At which biaxial strain in the (0001) plane does the effective electron mass of LaYAl2O6 (R32) reach 1.21 mₑ, within 0.01 mₑ? Calculations with PBE in Quantum ESPRESSO answer this question. For this search, the permitted settings are -1.5, -1, -0.5 and 0 % and no others.

The search begins at 0 %, which gives 1.30 mₑ.

Because the opening run already used the outermost setting and came out too high, the search could move in one direction only. The next run used -1 %, with the result 1.25 mₑ.

According to a straight line through the last two runs, about -1.80 % should meet the target. The run at -1.5 %, the closest setting, gives 1.20 mₑ.

This lies within the tolerance, and the search ends here.